# The band gap of crystals that contain thallium: a search for a target value

The task is to find, among 11 crystals that contain thallium, a crystal with a band gap of 1.3 eV, give or take 0.1 eV. Calculations with rSCAN, carried out in GPAW, are made for one candidate after another. Before these calculations, the crystal structures had been relaxed with a different method, namely PBE. For each candidate, the mean atomic mass is known in advance, as shown in the following table.

| candidate | structure | mean atomic mass (u) |
|---|---|---|
| InTl2SbS4 | I-42m | 96.7 |
| TlAuBi2 | P4/mmm | 204.8 |
| Tl3SbS3 | R3m | 118.7 |
| TaNbTl6Se4S4 | Cmm2 | 121.5 |
| Tl2BrCl | P4mm | 131.0 |
| InTlBi2 | P4/mmm | 184.3 |
| Tl2SnPbICl5 | Pmmm | 103.9 |
| AlTlBi2 | P4/mmm | 162.3 |
| Tl2SnPbI6 | P4/m | 149.6 |
| In2TlSbS4 | I-42m | 85.5 |
| GaTlBi2 | P4/mmm | 173.0 |

Earlier results for crystals that contain thallium show that those with a higher mean atomic mass mostly have a smaller band gap. This trend guides the choice of which candidate to try next.

The search begins with Tl3SbS3, which yields 1.8 eV.

Since the value lies above the target, we turn to a crystal with a higher mean atomic mass, namely Tl2SnPbI6 with 149.6 u, and obtain 1.3 eV.

This crystal is therefore the one the search was looking for.